### A crystal with a chosen density, picked from crystals with the zinc-blende structure

This entry searches 15 crystals with the zinc-blende structure for one with a density of 3.207 g/cm³, within 0.100 g/cm³. Candidates are calculated one by one with RPBE+D4 in VASP. The mean atomic mass of each candidate is already known:

| candidate | mean atomic mass (u) |
|---|---|
| CdSe | 95.69 |
| BN | 12.41 |
| GaF | 44.36 |
| MnS | 43.50 |
| GaSb | 95.74 |
| MgS | 28.18 |
| BeTe | 68.31 |
| GaN | 41.87 |
| AlN | 20.49 |
| CdTe | 120.00 |
| InAs | 94.87 |
| SiC | 20.05 |
| BAs | 42.87 |
| GaP | 50.35 |
| HgTe | 164.09 |

Among crystals with the zinc-blende structure, those with a higher mean atomic mass mostly have a higher density. The search uses this.

1. The first candidate is InAs. Its density is 5.537 g/cm³.
2. Too high, so the search moves to a lower mean atomic mass. AlN has 20.49 u and gives 3.317 g/cm³.
3. A straight line through the last two points meets the target near a mean atomic mass of 16.80 u. Among those left, SiC is nearest with 20.05 u. Its result is 3.283 g/cm³.

That matches 3.207 g/cm³. Search done after three runs.